**The volume per atom of AlGaIn2As4 (P3m1) as the pressure is varied**

In this exercise we ask at which pressure the volume per atom of AlGaIn2As4 (P3m1) reaches 25.8 Å³, within 0.1 Å³. We answer the question with MACE-MPA-0 calculations in MACE. You are limited to the settings 0, 1.5, 3 and 6 GPa, and no runs can be made at values in between.

As a starting point we take 0 GPa, and the result is 26.6 Å³. Since the value is too high and pressure lowers the volume per atom, there is no need to test settings on the other side. The next run, at 1.5 GPa, produces 26.0 Å³.

The result improved but did not reach the target, so we continue to 6 GPa, where the calculation gives 24.4 Å³. With the target enclosed by the runs at 1.5 GPa and 6 GPa, a setting between the two, 3 GPa, is the natural next step. It yields 25.4 Å³. At this point the search stops without success: the settings 1.5 GPa and 3 GPa are adjacent, their results bracket the target of 25.8 Å³, and both lie outside the tolerance. The nearest result belongs to 1.5 GPa and is 26.0 Å³. A straight line through the two points crosses the target near 2.0 GPa.

The runs discussed so far are summarised below, in the sequence in which they were performed.

```
pressure (GPa)  volume per atom (Å³)
0                               26.6
1.5                             26.0
6                               24.4
3                               25.4
```